## Screening crystals that contain bismuth for a chosen Debye temperature

The question was which of 8 crystals that contain bismuth came to a Debye temperature of 200 K, within 10 K. Candidates were calculated one after the other with MACE-MPA-0 in MACE. Listed below is the mean atomic mass of each candidate, known in advance.

| candidate | structure | mean atomic mass (u) |
|---|---|---|
| TaNbBi2O8 | P2 | 68.3 |
| Li4TaNb2BiO12 | R3 | 39.8 |
| Li6BiSbO8 | P2 | 31.3 |
| CuAuSnBi | P3m1 | 147.1 |
| GdV2BiO8 | I-4m2 | 49.7 |
| GaBiSb2Se6 | P1 | 99.6 |
| Al2GaBiO6 | R3 | 42.9 |
| AgSnBi | R-3m | 145.2 |

Among crystals that contain bismuth, a higher mean atomic mass had mostly gone with a lower Debye temperature in earlier results. The search was steered by this.

The first crystal calculated was AgSnBi, with a result of 105 K.

Too low, so a crystal with a lower mean atomic mass was taken next: GaBiSb2Se6 (mean atomic mass 99.6 u). It gave 111 K.

Since the value was too low, the next candidate needed a lower mean atomic mass. TaNbBi2O8, at 68.3 u, was run and gave 323 K.

Stopped the search after three runs. The results and the search rule placed the mean atomic mass of the wanted crystal between 68.3 u and 99.6 u. No remaining candidate had a mean atomic mass in that range. The closest was GaBiSb2Se6, with 111 K.